**Search among crystals that contain lithium for a target mean nearest-neighbour distance**

The task is to find which of 12 crystals that contain lithium has a mean nearest-neighbour distance of 1.69 Å, to within 0.04 Å. The mean nearest-neighbour distance is calculated for one candidate at a time with SevenNet-l3i5 in SevenNet 0.13.0. Known values of mean atomic mass for the candidates are as follows.

```
candidate   structure  mean atomic mass (u)
LiBiO2           R-3m                    62
LiAsO3            R-3                    26
LiCoF4         P2_1/c                    24
Li2Si2O5         Ccc2                    17
LiCuO2           C2/m                    26
BaLiBiTeO6      F-43m                    58
LiPd2Bi       Heusler                   107
Li2InPd         F-43m                    59
Li2AgGe          R-3m                    49
Li2NbVO6          R-3                    25
NaSr2LiH6       Fm-3m                    21
LiNbO3            R3c                    30
```

For crystals that contain lithium, previous results indicate that the mean nearest-neighbour distance is mostly larger where the mean atomic mass is higher. The choice of the next candidate follows this trend.

NaSr2LiH6 was calculated first and gives 2.08 Å. The value exceeds the target. We therefore moved to Li2Si2O5, whose mean atomic mass is lower at 17 u, and obtained 1.70 Å. This crystal meets the requirement, and no further candidates need checking.